# Tuning the band gap of Zr2TiGeO8 (Cm) by biaxial strain in the (100) plane

The search concerns Zr2TiGeO8 (Cm) and asks which biaxial strain in the (100) plane brings its band gap to 3.108 eV, within 0.007 eV. The answer is obtained from WC calculations in GPAW 26.7.0. All calculations used structures that had previously been relaxed with r2SCAN. Calculations are available only at 0, +1, +2 and +3 %.

Starting at 0 %, the calculation gives 3.158 eV. A value that is too high at the very edge of the range leaves only one direction open. Accordingly, +2 % is tried next, with a result of 3.062 eV. A linear estimate from the last two runs places the target at about +1.0 %. The run is made at +1 %, the nearest available setting, and gives 3.109 eV. The run at +1 %, giving 3.109 eV, satisfies the target. The search is complete after three runs.